We search 13 crystals that contain cobalt for a longitudinal speed of sound of 3.0 km/s, within 0.1 km/s, calculating one candidate after another with MACE-MPA-0 in MACE.

The table shows the volume per atom of every candidate, taken from earlier calculations.

<table>
<tr><th>candidate</th><th>structure</th><th>volume per atom (Å³)</th></tr>
<tr><td>Al2CoAg</td><td>P4/mmm</td><td>13.8</td></tr>
<tr><td>TaCoSi2Ge2</td><td>R3m</td><td>15.5</td></tr>
<tr><td>Co2Te3</td><td>R-3</td><td>20.9</td></tr>
<tr><td>Al2FeCo4W</td><td>R-3m</td><td>12.1</td></tr>
<tr><td>FeCo7</td><td>Cmm2</td><td>11.0</td></tr>
<tr><td>CoNi6Pd</td><td>Pmm2</td><td>11.5</td></tr>
<tr><td>Fe2Co3Pt2</td><td>I4/mmm</td><td>12.8</td></tr>
<tr><td>Co5Cu</td><td>Cm</td><td>11.1</td></tr>
<tr><td>Hf4CoCu</td><td>C2/m</td><td>18.3</td></tr>
<tr><td>Fe9CoPd2</td><td>P4/mmm</td><td>12.6</td></tr>
<tr><td>LiCo2Sn</td><td>Heusler</td><td>13.2</td></tr>
<tr><td>CdCoTe2</td><td>P-4m2</td><td>30.4</td></tr>
<tr><td>Al2CoCuRu2</td><td>Cmmm</td><td>12.9</td></tr>
</table>

Earlier results for crystals that contain cobalt show that those with a larger volume per atom mostly have a lower longitudinal speed of sound. We use this to choose the next candidate. The first candidate is Fe9CoPd2, and its longitudinal speed of sound comes out as 5.7 km/s. Above the target, so a larger volume per atom is next: CdCoTe2 with 30.4 Å³. Result: 3.0 km/s. So this crystal is the one we were looking for.